At which volume per atom would the pressure of Lu (fcc) come to -2.7 GPa, within 0.5 GPa? We answered this with revPBE runs in the unnamed code. The available runs covered 28.975, 30.183, 31.39 and 33.804 Å³ and no other settings.

A first run at 31.39 Å³ gave -1.4 GPa. 33.804 Å³ came next and gave -3.8 GPa. It was chosen because the value had been too high and a smaller volume means a higher pressure. Between the neighbouring settings 31.39 Å³ and 33.804 Å³ the result passed the target of -2.7 GPa, but both values were outside the tolerance. We therefore recorded 33.804 Å³, whose value of -3.8 GPa was closest, and noted that a straight line between the two results reached the target at about 32.7 Å³.